## Matching a target elastic constant C44 within a set of crystals of space group P3m1

We searched 13 crystals of space group P3m1 for an elastic constant C44 of 32.2 GPa (within 4.0 GPa). The elastic constant C44 of each candidate was computed in turn with SevenNet-l3i5 in SevenNet.

Earlier calculations give the mean nearest-neighbour distance for every candidate, as summarised in the following table.

```
candidate,mean nearest-neighbour distance (Å)
MgCd2S3,2.517
Cu9AuSn2,2.598
Si5Sn,2.416
Zn2TeSe,2.543
AlGaSbAs,2.535
Al2Ga4As3P3,2.416
Fe3Co10Pt,2.438
Ga2InAs2N,2.259
AlB2As3,2.147
CrWCN,2.086
TaNbVN3,2.144
VWCN,2.126
ZnSiN2,1.791
```

For crystals of space group P3m1, earlier results indicate that the elastic constant C44 is mostly lower where the mean nearest-neighbour distance is larger. We rely on this when choosing candidates.

1. We begin with Ga2InAs2N, whose elastic constant C44 comes out at 15.3 GPa.
2. Since the value is too low, the next candidate should have a smaller mean nearest-neighbour distance. We chose AlB2As3, with 2.147 Å, and found 30.7 GPa.

That result lies within the tolerance, which makes this crystal the one sought. The search took two runs in total.